Which of 12 crystals that contain arsenic has a transverse speed of sound of 2.00 km/s, within 0.06 km/s? The transverse speed of sound is calculated with PET-MAD-S 1.6 in UPET, one candidate at a time. Table: volume per atom of each candidate, from earlier calculations.

| candidate | volume per atom (Å³) |
|---|---|
| Al2In4As5P (P3m1) | 26.067 |
| Al3AsP2 (C222) | 21.291 |
| Ta3NbAs3P (C2) | 16.982 |
| Cd2Ge2AsP3 (C2) | 23.141 |
| B4Sb2AsP (P-42m) | 15.178 |
| Al5Sb2As2P (Cm) | 24.858 |
| Si2As2O (Cmc2_1) | 20.357 |
| Al5SbAs3P3 (Cm) | 22.414 |
| KSr2AsBr2 (P-6m2) | 34.017 |
| Al5InAs6 (Pmm2) | 23.749 |
| Al2Ga2SbAsP2 (Pm) | 23.102 |
| Ga6Sb3AsP2 (Pm) | 24.828 |

The volume per atom serves as a guide here, since earlier results for crystals that contain arsenic show that a larger volume per atom mostly comes with a lower transverse speed of sound.

Starting with Al5InAs6, the transverse speed of sound comes out at 3.01 km/s.

Above the target. Next is KSr2AsBr2, whose volume per atom is larger at 34.017 Å³, with a result of 1.99 km/s.

This is the crystal that was looked for. Total: two runs.